### Reaching a target transverse strain in Al2WMoN4 (P3m1) by adjusting the strain along [0001] under uniaxial stress

This section asks what strain along [0001] under uniaxial stress brings the transverse strain of Al2WMoN4 (P3m1) to 0.27 %. A tolerance of 0.05 % applies, and the calculations use PBEsol in VASP 6.6.1. Calculations are available only at -1.5, -0.75, +0.75 and +1.5 %.

Starting at +1.5 %, the calculation returns -0.44 %. The value so far is too low. It is known that a crystal that is stretched in one direction usually shrinks across it. The next run therefore uses -0.75 %, which gives 0.25 %. With this value the target is reached within the tolerance. The search is complete.